The task is to find the biaxial strain in the (001) plane at which the band gap of NbN (I4_1md) reaches 0.60 eV, within 0.02 eV. Each run is an mBJ calculation in VASP. A prior relaxation with r2SCAN provided the crystal structures for these calculations. Calculations can be performed at -1.2, 0, +1.2 and +2.4 % only.

The initial run is made at 0 % and gives 0.40 eV. With one result too low and no direction known, the next run goes to +1.2 %. It gives 0.52 eV. From the last two runs, a linear estimate places the target at about +2.0 %. At +2.4 %, the nearest setting available, the result is 0.59 eV. The target of 0.60 eV is met within the tolerance after three runs.